Finding a suitable surface energy among films with (10-10) faces

This page records a search among 12 films with (10-10) faces for a surface energy of 2.80 J/m² (tolerance 0.10 J/m²). Each candidate was calculated individually with PET-MAD-S 1.6 as implemented in UPET.

Values of the mean nearest-neighbour distance from earlier calculations are available for all candidates and are shown in the table.

```
candidate       crystal structure    film  mean nearest-neighbour distance (Å)
TiTa2C3(10-10)              P-3m1   8.1 Å                               2.0552
AgPt(10-10)                  R-3m   6.5 Å                               2.7251
NbC(10-10)              NiAs type  21.6 Å                               2.2309
Pt(10-10)                     hcp   9.6 Å                               2.7233
ZrVN2(10-10)                 R-3m   4.5 Å                               1.9549
PdBi(10-10)             NiAs type   3.7 Å                               2.7540
IrTe2(10-10)            CdI2 type  10.2 Å                               2.6094
WN(10-10)                wurtzite   7.6 Å                               1.9586
TiNbC2(10-10)                R-3m   4.5 Å                               2.0245
AlW2N(10-10)             P6_3/mmc   4.9 Å                               2.2171
NbN(10-10)              NiAs type  12.9 Å                               2.1777
HfAl2(10-10)             P6_3/mmc   4.5 Å                               2.7109
```

Within films with (10-10) faces, the mean nearest-neighbour distance and the surface energy have mostly moved in opposite directions in earlier results, those with a larger mean nearest-neighbour distance having a lower surface energy. The next candidate is chosen accordingly.

The value obtained for TiTa2C3(10-10), the starting candidate, is 4.04 J/m².

The value lies above the target. NbC(10-10), whose mean nearest-neighbour distance is larger at 2.2309 Å, is therefore calculated next and gives 2.80 J/m².

This is the crystal that was looked for, and the search concludes after two runs.